## Crystals of space group Cmcm: locating a crystal with a prescribed maximum zone-centre phonon frequency without LO shift

To identify a crystal with a maximum zone-centre phonon frequency without LO shift of 263.2 cm⁻¹ (tolerance 5.0 cm⁻¹) among 10 crystals of space group Cmcm, PET-MAD-S 1.6 calculations were run in UPET 0.3.1 for one candidate at a time. The mean atomic mass was already known for every candidate and is listed below.

```
candidate  mean atomic mass (u)
BaAsF                      77.1
CsCuCl2                    66.8
NaY2CuS4                   49.1
MoTeO6                     39.9
CsAu2Cl3                  105.5
GaIn2P3                    65.4
CsAg2Cl3                   75.8
TlGeI3                    131.5
NbCu                       78.2
MgAg                       66.1
```

The choice was guided by earlier results for crystals of space group Cmcm, in which a higher mean atomic mass mostly went with a lower maximum zone-centre phonon frequency without LO shift.

1. The search began with CsAg2Cl3, which gave 236.7 cm⁻¹.
2. Since the value fell short of the target, the next candidate had a lower mean atomic mass. This was CsCuCl2 (66.8 u), which gave 262.5 cm⁻¹.

This crystal met the requirement, and the search ended after two runs.